### Finding the strain along [001] under uniaxial stress that gives Al2Cu (I4/mcm) a target mean nearest-neighbour distance

This entry searches for the strain along [001] under uniaxial stress at which Al2Cu (I4/mcm) has a mean nearest-neighbour distance of 2.529 Å, within 0.002 Å. All runs use PBE in VASP. Runs are available only at -1.2, 0, +1.2 and +2.4 %.

Run 1 at 0 % gives 2.535 Å. Current value: too high. It is known that stretching a crystal usually moves its atoms apart. That points to -1.2 %, which gives 2.525 Å. Result: no setting found. The target, 2.529 Å, sits between the values for the neighbouring settings -1.2 % and 0 %. -1.2 % is nearest with 2.525 Å. A linear estimate places 2.529 Å at about -0.7 %.